The question was which of 13 crystals of space group C2/m that contain oxygen had an effective hole mass of 2.6 mₑ, within 0.1 mₑ. The effective hole mass was calculated for one candidate at a time with mBJ in VASP. All crystals were taken in structures that had already been relaxed with PBEsol. Values of minimum direct gap from earlier calculations were available for all candidates and are given below.

```
candidate      minimum direct gap (eV)
Y5ScTa2O14                       4.523
LiAu7O4                          0.824
LuY5Ta2O14                       4.559
Pb2OF5                           2.189
HfSi2Ge4SnO16                    3.917
HfGe3O8                          3.810
TiGe3O8                          3.342
SiSn3O8                          2.832
KTlO                             2.730
Al2O3                            6.687
Ge3SnO8                          3.125
ZrGe3O8                          3.715
Zr3SiO8                          3.719
```

For crystals of space group C2/m that contain oxygen, earlier results indicated that the effective hole mass was mostly larger where the minimum direct gap was larger. This rule guided the search.

First, TiGe3O8 was taken, giving an effective hole mass of 1.7 mₑ.

Too low. The search moved to a larger minimum direct gap and chose LuY5Ta2O14, at 4.559 eV, which gave 2.9 mₑ.

From the last two results, a straight line gave a minimum direct gap of about 4.255 eV for the target. Y5ScTa2O14, at 4.523 eV, was the nearest remaining crystal and gave 2.7 mₑ.

With this result the crystal sought was found, and no further candidates were calculated.